The question was at which pressure the density of OsO2 (rutile) comes to 11.638 g/cm³, within 0.040 g/cm³. I answered it by calculations with PBEsol in VASP. Please keep in mind that the runs are restricted to 0, 5, 10 and 15 GPa.

I began at 5 GPa, which gave 11.746 g/cm³. With the result too high, I relied on the fact that pressure raises the density. That points towards 0 GPa, which gave 11.562 g/cm³. No setting meets the requirement. The target of 11.638 g/cm³ lies between the results for 0 GPa and 5 GPa, which are neighbouring settings, but neither result is within the tolerance. The closer of the two is 0 GPa, with 11.562 g/cm³. A straight line between the two results reaches 11.638 g/cm³ at about 2.1 GPa.